**Screening point defects in crystals that contain cadmium for a chosen maximum gap near the Fermi level**

The target is a maximum gap near the Fermi level of 0.208 eV, within 0.040 eV, among 14 point defects in crystals that contain cadmium. Each candidate is calculated separately with LDA in CP2K 2026.2.

Earlier calculations give the change in volume per atom of each candidate:

| candidate | crystal structure | defect | change in volume (%) |
|---|---|---|---|
| CdH2O2 | P-3m1 | Al-doped, +1% biaxial strain in the (0001) plane, cell of 30 atoms | 0.54 |
| Zn3CdTe4 | Pm | 16.7% Al | 1.66 |
| Cd3TeSe2 | P3m1 | 12.5% P | −1.39 |
| Zn5CdTeSe5 | Cm | 20% Cu | −2.06 |
| Cd4Hg2SeS5 | P3m1 | Al-doped, cell of 36 atoms | −0.58 |
| Mg2Zn2CdO5 | Cm | 25% Y | 4.97 |
| CdSnP2 | I-42d | Ga-doped, cell of 32 atoms | −0.59 |
| ZnAl4CdO8 | F-43m | 12.5% Ge | 2.53 |
| ZnCdSeS | R3m | Te-doped, cell of 28 atoms | 1.61 |
| Cd4Se3S | Pm | 16.7% As | −0.44 |
| Y2CdS4 | spinel | Bi-doped, cell of 28 atoms | 1.97 |
| AlCdBiTe | R3m | P-doped, cell of 28 atoms | −2.36 |
| ZnCdTeSe | Pmm2 | 12.5% Bi | 1.54 |
| CdSiP2 | I-42d | Zn-doped, cell of 32 atoms | 0.66 |

Earlier results for point defects in crystals that contain cadmium show that those with a larger change in volume per atom mostly have a larger maximum gap near the Fermi level. This guides the choice.

The first candidate is Al-doped Cd4Hg2SeS5, with a maximum gap near the Fermi level of 0.297 eV. The value is too high, so Cd3TeSe2 with 12.5% P is tried next for its smaller change in volume per atom of −1.39 %. It gives 0.202 eV. The search therefore ends here with the crystal sought.